Biaxial strain in the plane normal to [111] as a control parameter for the shortest interatomic distance of CaO (rock salt)

This section determines which biaxial strain in the plane normal to [111] brings the shortest interatomic distance of CaO (rock salt) to 2.361 Å within 0.002 Å, using PBEsol in the unnamed code. Calculations are available only at -2.08, 0, +0.83, +1.25 and +1.67 %.

The first run, at 0 %, gives 2.384 Å. It is known that stretching a crystal usually moves its atoms apart. Given a result that is too high, the search continued with −2.08 %, which gave 2.360 Å. The value falls within the tolerance, which ends the search after two runs. By interpolation between the runs, the setting for exactly 2.361 Å is about −1.993 %.